## Matching a set Debye temperature among crystals that contain indium

The question is which of 12 crystals that contain indium reaches a Debye temperature of 617 K, within 10 K. Candidates are calculated one after another using PBEsol in the unnamed code. Known volume per atom of the candidates, taken from earlier calculations:

| candidate | structure | volume per atom (Å³) |
|---|---|---|
| In4AsP3 | P3m1 | 26.043 |
| AlGaIn2Sb4 | R3m | 31.694 |
| Al2Ga2InN5 | Imm2 | 11.736 |
| In5SbAs4 | Imm2 | 29.396 |
| ZnInAsSe | R3m | 25.449 |
| AlIn3Se4 | Pm-3m | 23.517 |
| Hf3InN4 | Pm-3m | 11.847 |
| AlIn2As2P | Cm | 25.297 |
| InNiAuSn | P3m1 | 19.205 |
| MnInAsSe | R3m | 26.336 |
| GaIn2Sb3 | I-4m2 | 32.540 |
| InWO3 | cubic perovskite | 12.435 |

The choice follows earlier results for crystals that contain indium: those with a larger volume per atom mostly have a lower Debye temperature.

A first calculation for AlIn3Se4 gives 164 K. To raise the result, the next crystal has a smaller volume per atom: Al2Ga2InN5, at 11.736 Å³. Its calculation gives 611 K. Close enough to 617 K, so this crystal is the one looked for.